Search over biaxial strain in the (111) plane for a target band gap of CsRbPtI6 (F-43m)

Runs with r2SCAN in VASP were carried out on CsRbPtI6 (F-43m) to find the biaxial strain in the (111) plane that gives a band gap of 0.640 eV, within 0.005 eV. The runs are limited to -2.4, -1.6, -0.8 and 0 %, and no other settings can be calculated.

A first run was made at −2.4 %, giving 0.578 eV. As the value from the first run, made at the edge of the available settings, was too low, only settings on one side are left to be considered. The run with −1.6 % gives 0.611 eV. According to a straight line through the last two points, the target lies at about −0.90 %. A run at the nearest setting, −0.8 %, yielded 0.643 eV. The value is accepted, since it falls within the tolerance of the target. The search ends after three runs.